Which of 13 crystals of space group R3m has a longitudinal speed of sound of 4.739 km/s, within 0.200 km/s? I calculate the longitudinal speed of sound one candidate at a time with PBEsol in GPAW 26.7.0. Earlier calculations give the mean nearest-neighbour distance of each candidate:

```
candidate  mean nearest-neighbour distance (Å)
CsGeI3                                  3.0930
Cd5Te4Se                                2.7478
SnPbTeS                                 2.9679
ZnCdTe2                                 2.6703
MnInF3                                  2.1973
MoSiC2                                  1.9250
MnInBr3                                 2.7102
ScInN2                                  2.1012
MnInCl3                                 2.5859
BaTiS3                                  2.5025
ZnSiCS                                  2.0342
VGaC2                                   1.9051
Ga2CS                                   2.0861
```

Guide for the choice: in earlier results for crystals of space group R3m, crystals with a larger mean nearest-neighbour distance have mostly had a lower longitudinal speed of sound.

I start with ZnSiCS, which gives 7.789 km/s. The result is above the target. Next is ZnCdTe2, whose mean nearest-neighbour distance is larger at 2.6703 Å. It gives 3.461 km/s. Drawing a straight line through the last two points, I expect the target at a mean nearest-neighbour distance of roughly 2.4825 Å. I pick BaTiS3 (2.5025 Å) and get 5.257 km/s. From a straight line through the two latest results, the target lies near a mean nearest-neighbour distance of 2.5509 Å. MnInCl3, with 2.5859 Å, is closest and gives 3.822 km/s. The search closes without a hit. Aiming at 4.739 km/s, I expected the wanted mean nearest-neighbour distance to fall between 2.5025 Å and 2.5859 Å, following the results so far and the search rule. No candidate left untried falls in that range. My closest result was 5.257 km/s, for BaTiS3.